In this exercise we search among 10 crystals that contain selenium for one whose minimum direct gap is 5.2 eV within 0.1 eV. Each candidate is calculated in turn with GLLB-SC in GPAW. The crystal structures used here had been relaxed beforehand with another method, LDA.

The mean atomic mass is already known for every candidate and is listed in the table below.

| candidate | mean atomic mass (u) |
|---|---|
| Mg3SeS2 (P-3m1) | 36.0 |
| Cd8SeS7 (P3m1) | 75.2 |
| Ag2Se (Pn-3m) | 98.2 |
| Mg3CdSe3S (R3m) | 56.8 |
| ZnCd3Se4 (Cm) | 89.8 |
| Cd2SeS (P3m1) | 84.0 |
| Zn2TeSe (P3m1) | 84.3 |
| MgZnSe2 (R3m) | 61.9 |
| Be3CdSe3S (R3m) | 51.1 |
| Pb3TeSeS (P3m1) | 143.4 |

Earlier results for crystals that contain selenium show that mean atomic mass and minimum direct gap mostly move in opposite directions, so that a higher mean atomic mass tends to go with a smaller value of minimum direct gap. We use this to guide the choice among the candidates.

First we calculate MgZnSe2 and obtain a minimum direct gap of 3.1 eV. This is too low, so we turn to a crystal with a lower mean atomic mass: Mg3SeS2, whose mean atomic mass is 36.0 u. It gives 5.2 eV. With this result the search ends, since the crystal matches the target of 5.2 eV.